CoPd3Si3Ge (Pm): finding the biaxial strain in the (001) plane that gives a wanted mean nearest-neighbour distance

The question is which biaxial strain in the (001) plane gives CoPd3Si3Ge (Pm) a mean nearest-neighbour distance of 2.374 Å, within 0.001 Å. It was answered by calculations with PBEsol in Quantum ESPRESSO. Calculations are available only at the following settings: -1, 0, +1 and +2 %.

The first run, at 0 %, gives 2.369 Å. The value so far is too low. Since stretching a crystal usually moves its atoms apart, the next setting to try is +2 %, which gives 2.374 Å. At +2 % the result is 2.374 Å, close enough to 2.374 Å. The search took two runs.